Candidate search by shear modulus across crystals of space group P3m1 that contain phosphorus

This memo reports a search among 12 crystals of space group P3m1 that contain phosphorus for one with a shear modulus of 101.70 GPa, to within 3.00 GPa. Candidates are calculated one after another with PET-MAD-S 1.6 using UPET. Earlier calculations give the mean nearest-neighbour distance for every candidate, as listed below.

\begin{tabular}{lr}
\hline
candidate & mean nearest-neighbour distance (Å) \\
\hline
Cd2PCl & 2.539 \\
In4Sb2AsP & 2.675 \\
Ga2InP3 & 2.387 \\
B2PN & 1.696 \\
AlGa2As2P & 2.413 \\
AlB5As2P4 & 1.969 \\
In6AsP5 & 2.561 \\
Al4SbAs2P & 2.461 \\
Al2BSbP2 & 2.221 \\
Al4Sb2AsP & 2.507 \\
In4SbAs2P & 2.634 \\
Ga4SbAs2P & 2.447 \\
\hline
\end{tabular}

Guided by earlier results for crystals of space group P3m1 that contain phosphorus, where a larger mean nearest-neighbour distance mostly came with a lower shear modulus, the search picks candidates accordingly.

Run 1: Al4SbAs2P, with 36.85 GPa.

Since the result falls short, AlB5As2P4 is chosen for its smaller mean nearest-neighbour distance of 1.969 Å. Result: 103.24 GPa.

This is the crystal the search was looking for, so it ends here.